What pressure puts the band gap of HfSnSe2S2 (P3m1) at 0.41 eV? Within 0.01 eV is good enough. We try settings one by one with LDA in GPAW. Runs are possible at 0, 1, 2 and 4 GPa. That's the full list.

We start at 0 GPa. That gives 0.46 eV. Too high at the extreme setting. So we can drop that end and look only the other way. 2 GPa is next. The result is 0.36 eV.

The straight line through the last two results reaches the target near 1.0 GPa. So next is 1 GPa, the closest we have. That gives 0.41 eV. That is close enough to 0.41 eV. The search is done after three runs.